Our target is an electron affinity of 4.373 eV, within 0.050 eV, among 16 films that contain gallium. Candidates are calculated one at a time with r2SCAN in GPAW. The geometries used throughout were relaxed beforehand with PBEsol, a different method from the one used for the properties.

The band gap of each candidate is known from earlier calculations and is listed below.

| candidate | crystal structure | film | band gap (eV) |
|---|---|---|---|
| Al2GaAs3(010) | Imm2 | 18.1 Å | 1.26 |
| GaIn2As3(11-20) | P3m1 | 8.4 Å | 1.31 |
| AlGa2As3(010) | Imm2 | 6.0 Å | 0.51 |
| Ga5Sb2P3(110) | – | 10 Å, Sb at the surface | 0.15 |
| GaInAsN(11-20) | P3m1 | 7.5 Å | 0.88 |
| NaLiGa2Te4(100) | I-4 | 13.5 Å | 1.84 |
| Ga3SbAs2(11-20) | P3m1 | 8.2 Å | 1.09 |
| Al4GaAs5(100) | Imm2 | 4.0 Å | 2.19 |
| GaSb(11-20) | wurtzite | 8.6 Å | 1.17 |
| GaIn4P5(100) | Imm2 | 8.2 Å | 1.55 |
| Al2Ga3AsP4(010) | Cm | 3.9 Å | 2.23 |
| GaP(110) | – | 10 Å, P at the surface | 1.22 |
| Al4GaP5(100) | Imm2 | 7.7 Å | 1.71 |
| GaCuSe2(110) | I-42d | 5.9 Å | 0.78 |
| Ga4InAs5(100) | I-4 | 9.1 Å | 1.03 |
| Al2GaInP4(010) | Cm | 5.9 Å | 0.77 |

In earlier results for films that contain gallium, candidates with a larger band gap mostly had a smaller electron affinity, so we let the band gap steer the search. Calculating GaCuSe2(110) first, we find an electron affinity of 4.713 eV. The result exceeds the target, which points to a larger band gap. We therefore take GaP(110) (1.22 eV) and obtain 4.373 eV. That result lies within the tolerance, which makes this crystal the one sought. The search took two runs in total.